### Step by step: setting the band gap of H17C20N2ClO4 (P1) with the pressure

Here we search for the pressure that gives H17C20N2ClO4 (P1) a band gap of 3.267 eV, to within 0.010 eV. The calculations are done with r2SCAN+D3(BJ), using VASP. Before these calculations, the crystal structures had been relaxed with rVV10. The settings available to us are limited to 0, 1.5, 3 and 4.5 GPa, so the search has to stay within these values.

As a starting point we choose 0 GPa, and the calculation gives 3.388 eV. A value that is too high at an extreme setting narrows the search a good deal: only the settings on one side are left. Following this, we move on to 3 GPa. The calculation gives 3.188 eV.

If we draw a straight line through the last two results, it meets the target at roughly 1.8 GPa. We take the closest available setting, 1.5 GPa, and get 3.267 eV. Because this is within the tolerance, the search is finished after three runs.